Goal: find the strain along [0001] under uniaxial stress that gives WMoN2 (P3m1) a volume per atom of 11.884 Å³, to within 0.007 Å³. Method: MACE-MPA-0 in MACE 0.3.16. Runs are possible only at 0, +0.75, +1.5 and +2.25 %.

First run: 0 %. Result: 11.840 Å³. The current result is too low. We know that stretching a crystal usually gives it more volume. So we move to +1.5 %. The result there is 11.926 Å³. Draw a straight line through the last two points. It hits the target near +0.77 %. The next run is at +0.75 % and gives 11.882 Å³. That is close enough to 11.884 Å³. We stop here.